To find which of 12 films with (11-20) faces reaches an ionisation energy of 5.1 eV within 0.1 eV, calculations with HSE06 in VASP 6.6.1 are made candidate by candidate. Structural relaxation preceded these calculations and was done with r2SCAN.

Earlier calculations provide the band gap for every candidate, as collected in the following table.

```
candidate          crystal structure    film  band gap (eV)
ZnHgTeSe(11-20)                 P3m1   6.4 Å            2.2
AlTlAsP(11-20)                  P3m1  12.3 Å            1.1
Cd4Te2SeS(11-20)                 R3m   6.6 Å            2.3
Zn2BeSe2S(11-20)                P3m1   3.8 Å            4.2
InBiTe2(11-20)                  R-3m   4.5 Å            1.0
Al3Ga2Sb5(11-20)                 R3m   6.5 Å            0.6
Al2GaSb3(11-20)                 P3m1   4.3 Å            2.0
Pb2TeS(11-20)                   R-3m  10.9 Å            0.6
GaInP2(11-20)                   P3m1   6.0 Å            1.8
Sc3AlN4(11-20)                  R-3m   7.8 Å            1.3
Al4SbAsP2(11-20)                 R3m   6.1 Å            0.7
Be4CdSe2S3(11-20)                R3m   7.2 Å            3.7
```

Earlier results for films with (11-20) faces show that those with a larger band gap mostly have a higher ionisation energy, which guides the choice among these candidates. For Zn2BeSe2S(11-20), the first candidate, the result is 6.8 eV. Too high a result calls for a smaller band gap, and GaInP2(11-20), with 1.8 eV, gives 5.9 eV. Next, because the value is too high, comes Al3Ga2Sb5(11-20), whose band gap of 0.6 eV is smaller. Its result is 5.2 eV. Since this is within the tolerance of the target value, this crystal is the one that was looked for, found after three runs.